Finding the biaxial strain in the (0001) plane at which In2CuSnO6 (P-6m2) reaches a target volume per atom

To find the biaxial strain in the (0001) plane that brings the volume per atom of In2CuSnO6 (P-6m2) to 12.429 Å³ (tolerance 0.010 Å³), we ran a series of r2SCAN calculations in VASP 6.6.1. Within this study, runs can be made at -1, -0.5, 0, +0.5 and +1 % and at no other setting.

We started at 0 %, which gives 12.551 Å³. At this stage the result was too high. It is known that stretching a crystal usually gives it more volume, so -0.5 % was chosen next, giving 12.493 Å³.

At -1 %, the setting closest to the linear estimate of -1.05 %, the result is 12.435 Å³. No further settings were tried, as this value falls within the tolerance. The search thus required three runs.